**A search among crystals of space group P-3m1 for a given maximum zone-centre phonon frequency without LO shift**

Which of 11 crystals of space group P-3m1 has a maximum zone-centre phonon frequency without LO shift of 661 cm⁻¹, within 20 cm⁻¹? To find out, we calculate the maximum zone-centre phonon frequency without LO shift for one candidate after another with r2SCAN in the unnamed plane-wave code.

For each candidate, the mean nearest-neighbour distance is known from earlier work, and the table below summarises it.

\begin{tabular}{lr}
\hline
candidate & mean nearest-neighbour distance (Å) \\
\hline
HfNbC2 & 2.31 \\
Ba3HfSn2O9 & 2.24 \\
Mg3Sb2 & 2.88 \\
Mg3As2 & 2.66 \\
In3Cu2 & 2.72 \\
Mg3Bi2 & 2.96 \\
Ge2C & 2.02 \\
Ba3ZrHf2O9 & 2.26 \\
Mg3P2 & 2.58 \\
Ge2Sn & 2.54 \\
Ca2ZnO3 & 2.28 \\
\hline
\end{tabular}

The choice is guided by a pattern seen in earlier results for crystals of space group P-3m1: a larger mean nearest-neighbour distance mostly comes with a lower maximum zone-centre phonon frequency without LO shift.

The search begins with Mg3P2, at 345 cm⁻¹.

Below target. A candidate with a smaller mean nearest-neighbour distance is taken: Ba3ZrHf2O9, mean nearest-neighbour distance = 2.26 Å, giving 791 cm⁻¹.

A straight line through the last two results puts the target at a mean nearest-neighbour distance of about 2.35 Å. Of the remaining candidates, HfNbC2 comes nearest with 2.31 Å, and it gives 647 cm⁻¹.

Since the result agrees with the target value, 661 cm⁻¹, within the tolerance, this is the crystal we wanted.